The search determines the biaxial strain in the (111) plane at which the volume per atom of Cu4ICl3 (P-43m) reaches 19.986 Å³ to within 0.030 Å³, using PBEsol calculations in GPAW 26.7.0. The computed data cover only the settings -3, -2, -1 and 0 %.

The first run, at 0 %, gives 20.558 Å³. The value so far is too high. Since stretching a crystal usually gives it more volume, the next run uses -2 %, which gives 20.206 Å³. A straight line through the last two runs reaches the target at about -3.2 %, and the nearest available setting, -3 %, gives 19.980 Å³. The result matches the target of 19.986 Å³ within the tolerance, so the search ends after three runs.